Which of 11 crystals that contain phosphorus has a minimum direct gap of 1.662 eV, to within 0.040 eV? To answer this, the minimum direct gap is calculated for one candidate at a time, with LDA in FLEUR. The geometries were not relaxed with the method used here but beforehand with PBE. As a guide, the table below shows the mean atomic mass of each candidate, known beforehand.

```
candidate           mean atomic mass (u)
CsAu3PCl (P3m1)                      132
GaP (zinc blende)                     50
Al3GaAs2P2 (Pm)                       45
Ca6SbPCl6 (P4/mmm)                    43
Ca6BiPCl6 (P4/mmm)                    50
InP (zinc blende)                     73
AlInP2 (R3m)                          51
B2PN (R3m)                            17
ScAlP2 (P3m1)                         33
Ca6AsPCl6 (P4/mmm)                    40
Al4SbAsP2 (Pmm2)                      46
```

Earlier results for crystals that contain phosphorus show that those with a higher mean atomic mass mostly have a smaller minimum direct gap. This guides the choice of the next candidate.

First, Ca6SbPCl6 is calculated, giving 1.601 eV. That is too low, so the next candidate is a crystal with a lower mean atomic mass: Ca6AsPCl6, whose mean atomic mass is 40 u. It gives 1.646 eV. The result fits the target, so this is the crystal in question. In all, two runs were made.